The question here is at which share of Ge replaced by C the lattice parameter c of Si5Ge3Sn2 (Cm) comes within 0.0600 Å of 8.8546 Å. I answered it with PBEsol calculations in CP2K 2026.2. The answer has to come from runs at 0, 33.3, 66.7 and 100 %, as I cannot run at any other setting.

I started at 0 %, which gives 9.9880 Å. The first run was at an extreme setting and gave a value that was too high. Only settings on one side of it remain, so I continued with 33.3 %, which gives 9.5629 Å. A straight line through the two latest runs points to about 89 %. The nearest available setting is 100 %, where I obtained 8.8233 Å. With this result the search is finished, after three runs in total.